Among 13 crystals of space group C222_1, I searched for the one whose minimum direct gap is 3.68 eV, with a tolerance of 0.20 eV. I calculated the minimum direct gap for each candidate in turn using r2SCAN in VASP. From earlier calculations, I already knew the mean nearest-neighbour distance of each candidate. These values are listed here:

\begin{tabular}{lr}
\hline
candidate & mean nearest-neighbour distance (Å) \\
\hline
AlGa2Sb3 & 2.6605 \\
SnSiO4 & 1.6791 \\
SiO2 & 1.6074 \\
SnO2 & 1.9312 \\
K4ZnP2 & 2.8458 \\
K4ZnSb2 & 3.1050 \\
Zn2CdTe3 & 2.6810 \\
Na2ZnSiO4 & 1.8336 \\
K4ZnAs2 & 2.9241 \\
AlPO4 & 1.5588 \\
SnPbF4 & 2.1997 \\
SiGeO4 & 1.6414 \\
Na2CdSiO4 & 1.8637 \\
\hline
\end{tabular}

My choice was guided by a trend in earlier results for crystals of space group C222_1: those with a larger mean nearest-neighbour distance mostly have a smaller minimum direct gap.

For SnO2, the first candidate, I got a minimum direct gap of 2.80 eV. Since the result was below the target, I moved to a smaller mean nearest-neighbour distance and tried SnSiO4 (1.6791 Å), which gave 3.72 eV. I took this crystal as the answer, having made two runs.